## Finding a suitable maximum zone-centre phonon frequency without LO shift among crystals of the CsCl type

We ask which of 10 crystals of the CsCl type has a maximum zone-centre phonon frequency without LO shift of 173.92 cm⁻¹, within 4.00 cm⁻¹. The maximum zone-centre phonon frequency without LO shift is calculated with SevenNet-l3i5 in SevenNet, one candidate at a time. As a starting point, the following table gives the volume per atom of each candidate, taken from earlier calculations.

| candidate | volume per atom (Å³) |
|---|---|
| TiFe | 12.911 |
| ScRu | 16.607 |
| MnPd | 15.296 |
| SrHg | 32.543 |
| TiCu | 14.601 |
| AlIr | 13.731 |
| MnNi | 12.415 |
| AlRu | 13.571 |
| CoRu | 11.951 |
| MnPt | 15.293 |

For crystals of the CsCl type, earlier results indicate that the maximum zone-centre phonon frequency without LO shift is mostly lower where the volume per atom is larger. This relation helps in choosing which candidate to try.

1. For AlRu, the first candidate, the calculated maximum zone-centre phonon frequency without LO shift is 236.70 cm⁻¹.
2. This is too high, so a crystal with a larger volume per atom is chosen next: ScRu, with a volume per atom of 16.607 Å³. It gives 174.40 cm⁻¹.

Since this result falls within the tolerance, this is the crystal that was sought, found after two runs.